Using LDA in Quantum ESPRESSO 7.5, I searched for the pressure at which La2ScGaO6 (P4/mmm) has a volume per atom of 11.980 Å³, within 0.050 Å³. Settings other than 0, 5, 10 and 20 GPa could not be run, so only those values are covered.

A first run at 20 GPa yields 11.012 Å³. So far the result is too low, and pressure lowers the volume per atom. That points to 10 GPa, and running it gave 11.445 Å³. Drawing a straight line through the last two points puts the target near -2.4 GPa. At 0 GPa, the closest setting available, the result is 11.985 Å³. Close enough: the result is within tolerance, and three runs were needed in total.